Search among 16 crystals that contain tellurium for a formation energy of −0.60 eV/atom, within 0.05 eV/atom. Method: revTPSS in VASP 6.6.1, one candidate per run. The table lists the mean atomic mass of each candidate, known beforehand.

| candidate | structure | mean atomic mass (u) |
|---|---|---|
| Ga2TeS2 | I4_1md | 66.23 |
| PbTe | rock salt | 167.40 |
| Sr2ZnTeO6 | Fm-3m | 46.42 |
| ZrTe | rock salt | 109.41 |
| SnPb4Te5 | I4/mmm | 158.55 |
| Zn4Te3Se | P-43m | 90.41 |
| LiScTeS | Pmm2 | 52.89 |
| Ge4SnTe4Se | Cm | 99.86 |
| PbTe | NiAs type | 167.40 |
| Zn3TeSeS | Imm2 | 72.46 |
| ZrTe | zinc blende | 109.41 |
| SnPbTeS | P4/mmm | 121.39 |
| CdPb4Te4Se | R3m | 153.06 |
| Ge3Te2Se | I4/mmm | 92.01 |
| Cd3TeSeS | Imm2 | 95.98 |
| Pb3Te2S | P-3m1 | 151.48 |

For crystals that contain tellurium, earlier results indicate that mean atomic masses and formation energies mostly rise together. Candidates are chosen accordingly.

Starting with SnPb4Te5, the calculation gives −0.38 eV/atom. Too high. Next is Pb3Te2S, with the lower mean atomic mass of 151.48 u, giving −0.44 eV/atom. A candidate with a lower mean atomic mass should bring the value down. The next one is SnPbTeS, whose mean atomic mass is 121.39 u, and it gives −0.33 eV/atom. Against the rule of thumb, SnPbTeS lies further from the target. So mean atomic mass does not decide alone. The search goes on. A candidate with a lower mean atomic mass should bring the value down. The next one is Ge4SnTe4Se, whose mean atomic mass is 99.86 u, and it gives −0.17 eV/atom. The result for Ge4SnTe4Se moved away from the target, against the rule of thumb. Mean atomic mass is not all that counts. The search continues. A candidate with a lower mean atomic mass should bring the value down. The next one is Zn3TeSeS, whose mean atomic mass is 72.46 u, and it gives −0.54 eV/atom. A straight line through the last two results puts the target at a mean atomic mass of about 68.02 u. Nearest among those left: Ga2TeS2 (66.23 u), giving −0.58 eV/atom. This crystal satisfies the search for −0.60 eV/atom. Total: six runs.